Search for the pressure that brings the lattice parameter c of TiSi2 (Fddd) to 8.519 Å, within 0.005 Å, using r2SCAN calculations in VASP. Only 0, 2.5, 5 and 7.5 GPa can be run, and nothing else is available.

Starting at 5 GPa gives 8.450 Å.

The result is too low, and pressure usually shortens the lattice parameters. Moved to 2.5 GPa accordingly, which gives 8.483 Å.

The last two runs, joined by a straight line, meet the target at roughly -0.2 GPa. Using 0 GPa, the nearest available, gives 8.518 Å.

Inside the tolerance, so search finished. Total: three runs.

For reference, the full list of runs, in the sequence they were done:

| pressure (GPa) | c (Å) |
|---|---|
| 5 | 8.450 |
| 2.5 | 8.483 |
| 0 | 8.518 |